Matching a wanted maximum zone-centre phonon frequency without LO shift within a set of crystals of four elements

In this section, 12 crystals of four elements were searched for one with a maximum zone-centre phonon frequency without LO shift of 169 cm⁻¹ to within 20 cm⁻¹. The runs were made one after another with PET-OMat-S in UPET.

For each candidate, the bulk modulus was available from previous calculations, as the table shows.

```
candidate,bulk modulus (GPa)
NaScInHg (P4/nmm),45.32
LaMgAlAu (F-43m),60.49
Ga3InSb2N6 (P31m),101.79
In2CoNiCu2 (P-6m2),117.53
AlGa2In2As5 (R3m),54.82
TaNb4C2N3 (P-6m2),293.68
Ga4InSb3As2 (R3m),47.25
Ta5CrC3N3 (Imm2),289.20
CoNiW2Si8 (P2/m),166.19
Sr2TiMnO6 (P4/mmm),146.45
CsRbLu2Se4 (C2/m),36.24
TiFe2RuO6 (R3),187.95
```

Earlier results for crystals of four elements had shown that those with a higher bulk modulus mostly had a higher maximum zone-centre phonon frequency without LO shift, and this guided the choice.

A first calculation, for TiFe2RuO6, gave a maximum zone-centre phonon frequency without LO shift of 653 cm⁻¹. Since the result was too high, the search moved to CsRbLu2Se4, a crystal with a lower bulk modulus of 36.24 GPa. Its value was 166 cm⁻¹. This crystal matched the target, and the search was complete after two runs.